**Which of the crystals of space group P2/m comes closest to the target minimum direct gap**

Our aim was to identify, among 13 crystals of space group P2/m, a crystal with a minimum direct gap of 0.42 eV to within 0.10 eV. Each candidate's minimum direct gap was calculated in turn with LDA in GPAW. Before these calculations, the crystal structures had been relaxed with r2SCAN. We started from the known mean atomic mass of all candidates, given in the table below.

| candidate | mean atomic mass (u) |
|---|---|
| Cd4SiSnO8 | 51.74 |
| Y6ScGaN8 | 47.51 |
| SiGe3O8 | 31.16 |
| AlIn3Cu4O8 | 47.10 |
| Pb6Te5Se | 163.35 |
| Pb8SeS7 | 122.56 |
| ScInAg2S4 | 62.97 |
| Si3GeO8 | 23.74 |
| ScAg2BiS4 | 74.74 |
| BaSrZrHfO6 | 59.07 |
| ZrHf3O8 | 62.89 |
| HfSi3O8 | 32.56 |
| Pb8Se5S3 | 134.29 |

Since earlier work on crystals of space group P2/m found that a higher mean atomic mass usually accompanies a smaller minimum direct gap, the candidates were chosen with this in mind.

For AlIn3Cu4O8, the first candidate, the minimum direct gap turned out to be 0.61 eV. Since the value lay above the target, the next candidate was Cd4SiSnO8, which has a higher mean atomic mass of 51.74 u, and its calculation returned 0.71 eV. With Cd4SiSnO8, the result moved away from the target instead of toward it, a reminder that the mean atomic mass does not decide everything. The search continued. Since the value lay above the target, the next candidate was BaSrZrHfO6, which has a higher mean atomic mass of 59.07 u, and its calculation returned 3.46 eV. The result for BaSrZrHfO6 moved away from the target, contrary to the rule of thumb, so the mean atomic mass is evidently not all that counts. We continued the search from there. With the value above the target, we moved to Pb6Te5Se, whose mean atomic mass of 163.35 u is higher, and found 0.48 eV. With this result the sought crystal had been found, and no further candidates were examined.